**Searching among crystals that contain hafnium for a target maximum zone-centre phonon frequency without LO shift**

This section identifies a crystal among 12 crystals that contain hafnium whose maximum zone-centre phonon frequency without LO shift equals 346.68 cm⁻¹ within 10.00 cm⁻¹. Each candidate is calculated in turn with PET-MAD-S 1.6 in UPET.

The following table collects the bulk modulus of each candidate as obtained in earlier calculations.

```
candidate         bulk modulus (GPa)
Hf3Ti3CN5 (P2/m)              237.08
HfTi3C4 (P4/mmm)              229.24
HfTi3Si2Ge2 (Pm)              130.50
ZrHf2WC4 (C2/m)               245.63
HfVN2 (P-6m2)                 276.57
HfNb2MoN4 (Cm)                237.26
ZrHf2PC (R3m)                 131.14
HfAl2 (P6/mmm)                118.24
HfWCN (Pmn2_1)                288.58
NaHfAl4 (Pm)                   73.53
HfV3N4 (R-3m)                 256.05
BaHfBiP (R3m)                  56.40
```

For crystals that contain hafnium, a higher bulk modulus mostly goes with a higher maximum zone-centre phonon frequency without LO shift in earlier results. We use this trend to choose the next candidate.

We start with ZrHf2WC4 and obtain a maximum zone-centre phonon frequency without LO shift of 670.02 cm⁻¹. Since the result is too high, the next candidate has a lower bulk modulus. NaHfAl4 (73.53 GPa) gives 344.86 cm⁻¹. With this result inside the tolerance, the search identifies this crystal and concludes after two runs.